The question here is which of 12 crystals of space group P4/mmm has a maximum zone-centre phonon frequency without LO shift of 263.50 cm⁻¹, within 20.00 cm⁻¹. The maximum zone-centre phonon frequency without LO shift is calculated with WC in SIESTA, one candidate at a time.

Here is the volume per atom of each candidate, as known from earlier calculations:

```
candidate  volume per atom (Å³)
MgPd                     15.690
SnSb                     28.845
Cd3BN3                   13.328
Cd2Rh                    20.465
MgZn                     17.079
ZrTiSn2O6                13.108
NiCu                     10.801
TiNbCN                   10.354
BaCa2PbSe                36.577
TiTaCN                   10.303
Sr2ZrPbO6                14.768
TiVCN                     9.160
```

Earlier results for crystals of space group P4/mmm show that those with a larger volume per atom mostly have a lower maximum zone-centre phonon frequency without LO shift, so I used that to guide the choice.

The first candidate was TiNbCN, with a maximum zone-centre phonon frequency without LO shift of 615.37 cm⁻¹. That is too high, so the next candidate has a larger volume per atom: MgZn, with 17.079 Å³. It gave 230.72 cm⁻¹. From the two latest results, a straight line suggests a volume per atom of roughly 16.506 Å³. Among the remaining candidates, MgPd is closest with 15.690 Å³. Its result was 256.21 cm⁻¹. Since that is close enough to 263.50 cm⁻¹, this crystal is the one the search was meant to find, and the search ends after three runs.